### Finding a crystal with a wanted band gap among crystals of space group P6_3/mmc

Goal of this workflow: among 9 crystals of space group P6_3/mmc, find one whose band gap is within 0.10 eV of 1.53 eV. The candidates are calculated one at a time in Quantum ESPRESSO at the TPSS level. The structures used here were relaxed beforehand with r2SCAN.

Each candidate's mean atomic mass is available from the outset and is listed below.

| candidate | mean atomic mass (u) |
|---|---|
| C | 12.0 |
| NaS | 27.5 |
| Ti3SiC2 | 32.6 |
| CsNiCl3 | 59.6 |
| YAlO3 | 32.8 |
| Si | 28.1 |
| TaB2 | 67.5 |
| YOs2 | 156.5 |
| Cr3Pt | 87.8 |

The search draws on a trend seen in earlier results for crystals of space group P6_3/mmc: a higher mean atomic mass mostly comes with a smaller band gap. We start with Si, which gives 0.55 eV. We need to go up, so we try C, whose mean atomic mass of 12.0 u is lower. The calculation gives 3.35 eV. A straight line through the last two results puts the target at a mean atomic mass of about 22.5 u. Of the candidates left, NaS comes nearest with 27.5 u, and it gives 1.48 eV. That matches 1.53 eV within the tolerance, so this crystal is the one, found after three runs.